Using VASP with LDA, we search for the pressure at which the lattice parameter c of GePb3C2 (P3m1) equals 21.8503 Å, allowing 0.0100 Å. Runs can be performed at 0, 1, 2 and 3 GPa, but not at any intermediate setting.

The first calculation, at 0 GPa, yields 22.0907 Å. Given that pressure usually shortens the lattice parameters, we step from a result that is too high to 1 GPa. There we find 22.0099 Å. Fitting a straight line to the last two runs gives about 3.0 GPa. Running at 3 GPa, the nearest setting, yields 21.8433 Å. This matches the target of 21.8503 Å within the tolerance, so the search ends.